# Cu3Ag3Sn2 (Amm2): finding the biaxial strain in the (001) plane that gives the wanted strain normal to the plane

Here we look for a biaxial strain in the (001) plane that brings the strain normal to the plane of Cu3Ag3Sn2 (Amm2) to 0.9 %. The tolerance is 0.2 %. The runs use PBEsol in GPAW. Keep the available settings in mind. They are -1.6, -0.8, +0.8 and +1.6 %, and nothing in between.

The first try is at -1.6 %, and it gives 2.2 %. The last value was too high. Since a crystal that is stretched in a plane usually gets thinner across it, the right move is toward -0.8 %. The result there is 1.0 %. Good, that is within the tolerance. No more runs are needed.